The aim here is to find, among 9 crystals that contain platinum, one with a minimum direct gap of 1.71 eV to within 0.10 eV. Each candidate is calculated in turn using PBE0 in VASP. All calculations start from structures that had already been relaxed with r2SCAN. The candidates and their known mean atomic mass are as follows.

| candidate | mean atomic mass (u) |
|---|---|
| Cs2PtCl3F3 (Fmm2) | 69.4 |
| BaPtS3 (P6_3/mmc) | 85.7 |
| NbTlPt (half-Heusler) | 164.1 |
| Hf2Pt2SeS7 (Cm) | 87.5 |
| Cs2PtBr3F3 (Fmm2) | 84.2 |
| Cs2PtI3F3 (Fmm2) | 99.8 |
| La4PtO8 (Cmmm) | 67.6 |
| Cs2PtH3F3 (Fmm2) | 57.9 |
| ZrPtSn2Se8 (C2/m) | 96.3 |

The choice is guided by earlier results for crystals that contain platinum: those whose mean atomic mass is higher mostly have a minimum direct gap that is smaller. The search opens with Hf2Pt2SeS7, and its minimum direct gap is 2.52 eV. That is too high, so we turn to a crystal with a higher mean atomic mass: Cs2PtI3F3, whose mean atomic mass is 99.8 u. It gives 2.27 eV. Too high, so a higher mean atomic mass is called for. The next choice is NbTlPt, at 164.1 u, and it yields 1.77 eV. This crystal fits the target of 1.71 eV, which ends the search.